Finding a crystal with a chosen elastic constant C44 among crystals of space group P6_3mc

The question is which of 8 crystals of space group P6_3mc has an elastic constant C44 of 37.1 GPa, within 3.0 GPa. I calculate the elastic constant C44 for one candidate at a time with r2SCAN in VASP. Known values of the formation energy, from earlier calculations, for each candidate:

| candidate | formation energy (eV/atom) |
|---|---|
| KSnAs | -0.4999 |
| SnC | 0.6941 |
| KSnP | -0.4503 |
| AlGaInN3 | -0.7289 |
| KSnSb | -0.4291 |
| Ga4SbAs3 | -0.3650 |
| Si2PbC3 | 0.4640 |
| Si2GeC3 | -0.1197 |

In earlier results for crystals of space group P6_3mc, the ones with a higher formation energy have mostly shown a higher elastic constant C44. This guides which candidate I try next. My first calculation is for KSnSb. It gives 14.5 GPa. Since the result falls short of the target, I choose Ga4SbAs3, with a higher formation energy of -0.3650 eV/atom. It yields 35.1 GPa. This is the crystal sought. The search is complete.